## Search among films that contain sulfur for a given electron affinity

Target: an electron affinity of 4.199 eV within 0.060 eV. Candidates: 13 films that contain sulfur. Calculations: PBEsol, GPAW, one at a time.

The table lists the band gap of each candidate as obtained in earlier calculations.

```
candidate	crystal structure	film	band gap (eV)
InTlS2(11-20)	R-3m	7.7 Å	0.929
BeS(10-10)	wurtzite	8.9 Å	3.350
GaInSeS(100)	Pmn2_1	7.7 Å	1.142
BPS4(100)	I-4	10.6 Å	2.237
Sn2TeS(11-20)	R-3m	8.5 Å	0.620
ZnCd3Se2S2(010)	Cm	8.3 Å	1.812
Ag2SO4(010)	Fddd	8.5 Å	1.265
AlGaS3(010)	Cm	3.6 Å	1.386
Na4ZnCdS4(001)	I222	21.8 Å	2.097
ZnS(11-20)	P6_3mc	7.6 Å	2.640
Zn2CdSeS2(100)	I-4m2	4.0 Å	2.222
CdSiCS(11-20)	P3m1	10.0 Å	0.852
CdS(10-10)	wurtzite	7.1 Å	1.572
```

Among films that contain sulfur, a larger band gap has mostly gone with a smaller electron affinity in earlier results. The choice of candidate follows this trend.

For ZnS(11-20), the first candidate, the electron affinity is 3.539 eV. The result falls short of the target. Next: CdS(10-10), whose band gap is smaller (1.572 eV). Result: 4.348 eV. The linear estimate for the band gap is about 1.769 eV, and of the remaining candidates ZnCd3Se2S2(010) comes nearest, with 1.812 eV. It gives 4.159 eV. This meets the target of 4.199 eV, so the search ends with this crystal.